**Finding the strain along [010] under uniaxial stress that gives ZrHfCo4Si4 (Cmmm) a chosen volume per atom**

Using PBE in VASP, we look for the strain along [010] under uniaxial stress that brings the volume per atom of ZrHfCo4Si4 (Cmmm) to 13.32 Å³, within 0.01 Å³. The runs are restricted to -3, -1.5, 0, +1.5 and +3 %. No other settings can be used.

We start at 0 %, which gives 13.44 Å³. So far the result is too high, and we know that stretching a crystal usually gives it more volume. That points to −1.5 % as the next setting. It gives 13.36 Å³. Since the last step fell short of the target while moving the right way, we continue to −3 %. The result is 13.30 Å³. None of the available settings is within the tolerance. The target, 13.32 Å³, falls between the results for −3 % and −1.5 %, and these two are neighbours. Of the two, −3 % is closer, with 13.30 Å³. Drawing a straight line between the two results gives about −2.5 % for the target.